Search among crystals of space group Pmmn for a given minimum direct gap

The aim was to find which of 10 crystals of space group Pmmn had a minimum direct gap of 5.0 eV, within 0.2 eV. The minimum direct gap was calculated with PBE+D3(BJ) in VASP, one candidate at a time. Values of the volume per atom, taken from earlier calculations, were available for all candidates and are listed below.

| candidate | volume per atom (Å³) |
|---|---|
| Nb2O5 | 14.1 |
| TiBrN | 18.1 |
| InClO | 19.8 |
| ZrNCl | 19.5 |
| AlClO | 14.9 |
| HfNCl | 19.1 |
| WMoSe4 | 19.8 |
| Ta2Se5 | 31.1 |
| AlHO2 | 8.0 |
| AlIO | 19.0 |

Since earlier results for crystals of space group Pmmn had mostly paired a larger volume per atom with a smaller minimum direct gap, this relation was used to pick the next candidate.

The first candidate, InClO, gave a minimum direct gap of 2.6 eV.

This was too low, so a crystal with a smaller volume per atom came next: Nb2O5, with 14.1 Å³. It gave 3.0 eV.

Since the value was below the target, the search moved to a smaller volume per atom with AlHO2, at 8.0 Å³, which gave 5.1 eV.

The result matched the target of 5.0 eV within the tolerance, so this crystal was the one sought.